Our goal is a volume per atom of 7.7 Å³, within 0.7 Å³, among 12 crystals of two elements. We compute the volume per atom of one candidate after another with PBE in the unnamed code.

Our starting point is the mean atomic mass of each candidate, listed below.

| candidate | structure | mean atomic mass (u) |
|---|---|---|
| Be4C | I422 | 9.6 |
| TaH | P4/nmm | 91.0 |
| Sb2As | Pnnm | 106.1 |
| Y3Ti | I4/mmm | 78.6 |
| AgSi3 | Im-3m | 48.0 |
| Nb2C3 | P4/mmm | 44.4 |
| SrO | R3m | 51.8 |
| Be2Rh | R-3m | 40.3 |
| AgSi | R-3m | 68.0 |
| RbP2 | P4/mmm | 49.1 |
| Ta3N | P-6m2 | 139.2 |
| InPd | R-3m | 110.6 |

Earlier results for crystals of two elements show that those with a higher mean atomic mass mostly have a larger volume per atom. We use this to guide the choice.

We begin the search with Sb2As and obtain 28.3 Å³. Since the value lies above the target, we move to a lower mean atomic mass and take Be4C, at 9.6 u. It yields 7.5 Å³. So this is the crystal we want. The search takes two runs in total.